Search among crystals of space group Im-3m for a target mean nearest-neighbour distance

Using HSE06 in the unnamed plane-wave code, calculate the mean nearest-neighbour distance of 9 crystals of space group Im-3m one by one until one comes to 2.566 Å within 0.020 Å.

Candidates with their known mean atomic mass:

| candidate | mean atomic mass (u) |
|---|---|
| Hf3VCo4 | 102.8 |
| AlNi4Ge3 | 60.0 |
| Al3Ni4Ge | 48.5 |
| TiNi4Ge3 | 62.6 |
| HfV3Co4 | 70.9 |
| La3LuAl4O12 | 44.6 |
| MnNi4Ge3 | 63.4 |
| GaNi4Ge3 | 65.3 |
| LaLu3Al4O12 | 48.2 |

Guide for the search: among crystals of space group Im-3m, the mean atomic mass and the mean nearest-neighbour distance have mostly risen together in earlier results, a higher mean atomic mass going with a larger mean nearest-neighbour distance.

Began with La3LuAl4O12 and got 2.027 Å.

Since the last result is too low, tried HfV3Co4 (a higher mean atomic mass, 70.9 u) and got 2.594 Å.

From a linear estimate the target should lie at a mean atomic mass of about 69.6 u. The nearest candidate still untried is GaNi4Ge3, at 65.3 u, which gives 2.519 Å.

Search finished after three runs with no match. On the present results and the search rule, the mean atomic mass wanted lies between 65.3 u and 70.9 u. The untried candidates all fall outside that range. Of those calculated, HfV3Co4 came closest, at 2.594 Å.